For NbReMo2S8 (single layer), the question is which biaxial strain in its plane gives an ionisation energy of 5.42 eV within 0.01 eV. Each run is a PBE calculation in SIESTA 5.4.2. Calculations are available only at 0, +1, +2 and +3 %.

The search begins at 0 % with a result of 5.49 eV. Because the first run, at the end of the range, gave too high a value, all remaining candidates lie on one side. The next is +1 %, with a result of 5.45 eV. Drawing a straight line through the last two runs puts the target near +1.8 %. The closest available setting is +2 %, which gives 5.42 eV. This meets the target: at +2 % the result is 5.42 eV, after three runs.